The question is which of 10 point defects in crystals that contain molybdenum has a change in volume per atom of 4.71 %, to within 0.20 %. We answer it with r2SCAN+D3(BJ) calculations in VASP, one candidate at a time.

Earlier calculations report the distance to the site's neighbours of all candidates, and the table below summarises these values.

| candidate | crystal structure | defect | mean distance to neighbours (Å) |
|---|---|---|---|
| NbMoSe4 | P-6m2 | 25% Bi | 2.97 |
| W3MoSe4S4 | Pm | Cl-doped, cell of 24 atoms | 2.52 |
| Mo4Te3S5 | Cm | 25% Sc | 2.65 |
| WMoS4 | Pmma | N-doped, cell of 24 atoms | 2.01 |
| Ta3MoSe8 | Cm | 6.25% P | 2.43 |
| ReW2MoSe8 | Pmm2 | P-doped, cell of 24 atoms | 2.42 |
| NbMoSeS3 | P3m1 | 16.7% Cl | 2.57 |
| NbW2MoS8 | Cm | 12.5% P | 2.40 |
| TiMoS4 | P-6m2 | 25% Nb | 2.43 |
| WMoSe4 | Pmma | I-doped, cell of 24 atoms | 2.79 |

Among point defects in crystals that contain molybdenum, a larger distance to the site's neighbours mostly goes with a larger change in volume per atom in earlier results. We use this trend to choose the next candidate.

1. The search begins with N-doped WMoS4, which yields −1.41 %.
2. Since the result is too low, the next candidate has a larger distance to the site's neighbours. For I-doped WMoSe4 (2.79 Å), we obtain 1.71 %.
3. To bring the value up, we select NbMoSe4 with 25% Bi, whose distance to the site's neighbours of 2.97 Å is larger, and obtain 4.62 %.

The result identifies this crystal as the one sought.